Calculations with PBE in VASP are used to find which of 16 crystals that contain tin reaches a volume per atom of 23.4 Å³, within 0.5 Å³. We go through the candidates one by one. The mean atomic mass of every candidate is known beforehand and is shown below.

```
candidate  structure  mean atomic mass (u)
Sn3Se2S           P1                    91
MgSn2N2         R-3m                    58
Zr3SnO8         Cmmm                    43
Sn3H           Fm-3m                    89
GeSn2       fluorite                   103
NbSnTe4        F-43m                   120
Ag4Sn          Pm-3m                   110
Si4Sn          Im-3m                    46
Mg3Sn2N2       P-62m                    48
Sn3PbS4           Pm                    86
Hf2SnS3        P-6m2                    95
SnAsTe3     P6_3/mmc                   115
SrSn3Te4      I4/mmm                   119
Mo2Sn3         Pm-3m                   110
Sn2Te3O       I4/mmm                   106
WSn        NiAs type                   151
```

Among crystals that contain tin, a higher mean atomic mass has mostly gone with a larger volume per atom in earlier results. This helps us decide which candidate to try.

First in line is SnAsTe3. The calculated volume per atom is 30.6 Å³. Too high. To bring the value down, we move to a lower mean atomic mass. The next candidate is Sn3PbS4 with 86 u, and it gives 25.8 Å³. We are above the target, so the next crystal should have a lower mean atomic mass. MgSn2N2 fits, with 58 u, and gives 26.5 Å³. The rule of thumb fails for MgSn2N2. Its result lies further from the target, so the mean atomic mass does not tell the whole story. We go on. We are above the target, so the next crystal should have a lower mean atomic mass. Zr3SnO8 fits, with 43 u, and gives 13.0 Å³. From the last two points, a straight line gives a mean atomic mass of about 55 u for the target. We pick Mg3Sn2N2, whose mean atomic mass of 48 u is nearest, and obtain 25.1 Å³. The value is above the target. We therefore choose Si4Sn, which has a lower mean atomic mass of 46 u, and obtain 23.2 Å³. That value is near enough to the target, and we stop here with this crystal.